Which of 9 crystals that contain magnesium has a mean nearest-neighbour distance of 2.38 Å, within 0.04 Å? To answer this, MACE-MPA-0 calculations are run in MACE 0.3.16 on one candidate after another.

The table below lists the candidates together with their mean atomic mass, which is already known.

```
candidate	mean atomic mass (u)
Mg2Zn3S5 (R3m)	40.5
Mg2CdSeS2 (Cmc2_1)	50.7
MgPb6Se7 (R-3m)	130.0
MgCo4O5 (R3m)	34.0
MgCo2CuN (P4/mmm)	43.9
MgAl2Ga (I-4m2)	37.0
MgSiN2 (R-3m)	20.1
MgHg5O6 (Cm)	93.6
Mg3Sn (P6_3/mmc)	47.9
```

Among crystals that contain magnesium, earlier results show that those with a higher mean atomic mass mostly also have a larger mean nearest-neighbour distance. This trend guided the choice of candidates. For MgCo4O5, the first candidate, the mean nearest-neighbour distance is 2.00 Å. With the result too low, Mg2CdSeS2 is chosen next for its higher mean atomic mass of 50.7 u. It gives 2.51 Å. A linear estimate from the two most recent results places the target near a mean atomic mass of 46.4 u. Among the crystals left, Mg3Sn, with 47.9 u, is closest and yields 3.16 Å. For Mg3Sn, the value moved away from the target rather than towards it. The mean atomic mass therefore does not determine the outcome on its own, and the search goes on. Since the result lies above the target, the next candidate should have a lower mean atomic mass. This is Mg2Zn3S5, with 40.5 u, and its calculation gives 2.38 Å. This value meets the target within the tolerance, so this crystal is the one being looked for.